## Search for a target formation energy among crystals of space group I-42m

The aim is to find, among 11 crystals of space group I-42m, one with a formation energy of -1.7423 eV/atom within 0.1000 eV/atom. Candidates are calculated one after the other with MACE-MPA-0 in MACE 0.3.16. The following table gives each candidate with its volume per atom, taken from earlier calculations.

```
candidate	volume per atom (Å³)
Cu3BiS4	20.587
MgBe3O4	8.192
Mn2InCuTe4	31.929
TiZnCu2S4	19.506
KZr2BiO6	14.229
SrHf2PbO6	14.093
RbScTi2O6	11.554
Zr3SnO8	11.827
Au2HgGeS4	23.377
ZrZnCu2Se4	23.910
Cu3BiO4	11.959
```

The choice is guided by earlier results for crystals of space group I-42m, in which a larger volume per atom mostly coincides with a higher formation energy. Starting with SrHf2PbO6, the result is -3.1437 eV/atom. This is too low, so a crystal with a larger volume per atom is next: Au2HgGeS4, with a volume per atom of 23.377 Å³. It gives -0.0758 eV/atom. From a straight line through the two latest results, the target corresponds to a volume per atom of roughly 18.334 Å³. Among the remaining crystals, TiZnCu2S4 (19.506 Å³) is closest. Its result is -0.7476 eV/atom. Joining the last two results by a straight line gives about 13.774 Å³ as the volume per atom for the target. KZr2BiO6, with 14.229 Å³, is nearest among those left and gives -2.6735 eV/atom. After four runs, the search was closed without finding the sought crystal. The results indicate that a match requires volume per atom from 14.229 Å³ to 19.506 Å³. None of the candidates not yet computed lies within these bounds. The best result was -2.6735 eV/atom, obtained for KZr2BiO6.